The target is a mean nearest-neighbour distance of 1.9802 Å for MgZnCdO3 (P3m1), to within 0.0020 Å. The setting varied is thickness of a film with (11-20) faces, and each run uses PBE in VASP. Runs exist for 5, 6.7, 8.4 and 10.1 Å only.

At 6.7 Å, the starting point, the result is 1.9647 Å.

Too low, and with only one point the trend is unknown. A run at 10.1 Å gives 1.9881 Å.

Between 6.7 Å and 10.1 Å the target must be crossed. At 8.4 Å, in that interval, the result is 1.9814 Å.

After three runs, the setting 8.4 Å meets the target of 1.9802 Å with a result of 1.9814 Å.